Tuning the maximum zone-centre phonon frequency without LO shift of ScAl3N4 (Pm-3m) through the strain along [110] under uniaxial stress

The aim of this part of the work was to locate the strain along [110] under uniaxial stress for which the maximum zone-centre phonon frequency without LO shift of ScAl3N4 (Pm-3m) equals 731 cm⁻¹ within a tolerance of 1 cm⁻¹. The calculations were carried out with PET-MAD-S 1.6 in UPET 0.3.1. Since runs are possible only at 0, +1, +2 and +3 %, the answer is restricted to these values.

At +3 %, the initial run gives 747 cm⁻¹. With the first run at the edge of the range giving too high a value, the search could continue in one direction only, and the run at +2 % then gave 739 cm⁻¹. A straight line through the last two results reaches the target at about +1.0 %. The nearest available setting is +1 %, which gives 731 cm⁻¹. This value lies within the tolerance, so the search was complete after three runs.